## Finding the share of Al replaced by In that gives AlBN2 (P3m1) the wanted density

The goal is a density of 3.30 g/cm³ for AlBN2 (P3m1), with a tolerance of 0.10 g/cm³, and the setting we vary is the share of Al replaced by In. Each run is a PET-MAD-S 1.6 calculation in UPET. The set of possible runs is limited to 0, 33.3, 66.7 and 100 %.

Starting at 66.7 %, the result is 5.31 g/cm³. The result is too high. To find out which direction helps, we make a second run at 33.3 %, which comes out at 4.43 g/cm³. The last step helped but didn't get us there, so we push on to 0 %, which gives 3.33 g/cm³. This result is within the tolerance, which ends the search.